Among 13 films with (110) faces, a crystal with a density of states near the Fermi level of 0.819 states/eV per atom, within 0.050 states/eV per atom, is sought. Each density of states near the Fermi level comes from a PBE calculation in CP2K 2026.2, done one candidate after another.

The table below lists the mean nearest-neighbour distance of each candidate, taken from earlier calculations.

| candidate | crystal structure | film | mean nearest-neighbour distance (Å) |
|---|---|---|---|
| ScAg(110) | CsCl type | 14.4 Å | 2.916 |
| LiPd(110) | CsCl type | 10.4 Å | 2.564 |
| ZrTiN2(110) | P4/mmm | 6.7 Å | 2.158 |
| Pt(110) | fcc | 8.4 Å | 2.722 |
| NiS(110) | rock salt | 13.2 Å | 2.294 |
| TiV2W(110) | Heusler | 4.3 Å | 2.490 |
| HfNbCN(110) | P4/mmm | 6.7 Å | 2.191 |
| Ni2IrRuSi4(110) | – | 8 Å, Ir at the surface | 2.460 |
| NiPtRu2(110) | P4mm | 9.5 Å | 2.561 |
| Mo(110) | – | 9 Å, Mo at the surface | 2.688 |
| TiAl(110) | P4/mmm | 14.0 Å | 2.802 |
| WGe2(110) | I4/mmm | 7.0 Å | 2.597 |
| Al2NiRu(110) | P4/mmm | 8.4 Å | 2.505 |

The choice is guided by earlier results for films with (110) faces: those with a larger mean nearest-neighbour distance mostly have a higher density of states near the Fermi level.

1. Starting with TiV2W(110), the density of states near the Fermi level comes out as 1.736 states/eV per atom.
2. ZrTiN2(110) follows, as its mean nearest-neighbour distance of 2.158 Å is smaller and the last result was too high. The result is 0.438 states/eV per atom.
3. Using a straight line through the last two results, the target mean nearest-neighbour distance is about 2.255 Å. Among the remaining candidates NiS(110) is closest, at 2.294 Å, and yields 0.843 states/eV per atom.

The target of 0.819 states/eV per atom is met by NiS(110), with 0.843 states/eV per atom, after three runs.